# Picking one of the crystals of space group P-4m2 by its volume per atom

Which of 12 crystals of space group P-4m2 has a volume per atom of 35.32 Å³, within 0.80 Å³? We calculate the volume per atom with PBE+D3(BJ) in GPAW, one candidate at a time. For each candidate we already know the mean atomic mass. The table lists it.

```
candidate,mean atomic mass (u)
Zn2TeS,73
InCuH2O2,35
Al3InAs2P2,51
GaAlAs2,62
CuBiTe2,132
CuAuBr2,105
In2AsP,84
GaInBi2,151
Al3InSb2As2,74
LiAlI4,90
B2SbP,44
Cd2TeSe,108
```

Earlier results give us a rule of thumb for crystals of space group P-4m2. When the mean atomic mass is higher, the volume per atom is mostly larger too. This guides which candidate we try.

First up is Cd2TeSe, with a volume per atom of 31.27 Å³. That is too low. So next we pick a crystal with a higher mean atomic mass: CuBiTe2, at 132 u. It gives 29.11 Å³. For CuBiTe2, the value went the wrong way. The rule of thumb did not hold here. The mean atomic mass is only part of the story, so we continue. We are below the target. So we look for a higher mean atomic mass. GaInBi2, at 151 u, gives 34.98 Å³. So the search ends here, after three runs. This is the crystal we wanted.